Among 10 films that contain nitrogen, one with a minimum direct gap of 2.3 eV within 0.1 eV is sought. Candidates are calculated one after another using PBEsol in VASP.

Each candidate's mean nearest-neighbour distance has been determined in earlier calculations. The values are as follows.

```
candidate      crystal structure   film  mean nearest-neighbour distance (Å)
Al2GaN3(010)                Imm2  9.4 Å                               1.8579
ScInN2(010)               Pmc2_1  6.1 Å                               2.0442
GaAlN2(100)               Pca2_1  8.2 Å                               1.8378
AlGaB2N4(010)                 Cm  5.7 Å                               1.5844
Sc5InN6(100)                C2/m  6.8 Å                               2.2069
ZnSiN2(11-20)                R3m  7.6 Å                               1.7608
TiMoN2O2(001)               C2/m  6.3 Å                               1.8283
AlBN2(010)                    Cm  5.3 Å                               1.5285
NbNO(001)                 P2_1/c  7.6 Å                               1.9268
YSc4N5(100)                 C2/m  9.3 Å                               2.0914
```

In earlier work on films that contain nitrogen, crystals with a larger mean nearest-neighbour distance were mostly found to have a smaller minimum direct gap. The search uses this tendency to select candidates.

The first candidate is ScInN2(010), with a minimum direct gap of 1.7 eV. Since the result is too low, GaAlN2(100) is chosen next for its smaller mean nearest-neighbour distance (1.8378 Å). Its calculation yields 2.2 eV. This crystal is therefore the one sought, and the search ends.